This search runs through 9 crystals that contain lanthanum one at a time, calculating the formation energy with MACE-MPA-0 in MACE, until one gives -1.84 eV/atom within 0.10 eV/atom. From earlier calculations, the mean nearest-neighbour distance is known for each candidate. The values are:

| candidate | mean nearest-neighbour distance (Å) |
|---|---|
| LaSi2 (P4_132) | 2.64 |
| La2AlPtSi2 (Imm2) | 2.70 |
| Cs2NaLaCl6 (P4/mmm) | 3.01 |
| La2CoCuSb4 (P-4m2) | 2.92 |
| LaMgNO (P4/mmm) | 2.34 |
| NaLaTa2O6 (Fm-3m) | 2.18 |
| La2YAlO6 (P-6m2) | 2.13 |
| LaTiAlGeO6 (F-43m) | 2.06 |
| La2Al8Fe (P4/mmm) | 2.82 |

Previous results on crystals that contain lanthanum indicate that the formation energy is mostly higher when the mean nearest-neighbour distance is larger. This trend directs the search. The search starts with La2AlPtSi2, which gives -0.94 eV/atom. Above target, so the next candidate is LaMgNO, with a smaller mean nearest-neighbour distance of 2.34 Å. It gives -1.80 eV/atom. This crystal is the one sought, and the search stops after two runs.